Finding the strain along [010] under uniaxial stress at which MgCd2SnO4 (Amm2) reaches a target effective hole mass

Calculations with LAK in VASP are used to find the strain along [010] under uniaxial stress at which the effective hole mass of MgCd2SnO4 (Amm2) equals 0.72 mₑ within 0.01 mₑ. The crystal structures were relaxed beforehand with r2SCAN+D3(BJ). Only the settings -2, -1, 0, +1 and +2 % are available for calculation, and no values in between can be run.

The search begins at 0 %, with a result of 0.67 mₑ. Since the result is too low and a single run says nothing about direction, -1 % is tried next. The result is 0.65 mₑ. Drawing a straight line through the last two results puts the target near +2.5 %. The run at +2 %, the nearest setting, gives 0.72 mₑ. This is within the tolerance. The search is complete after three runs.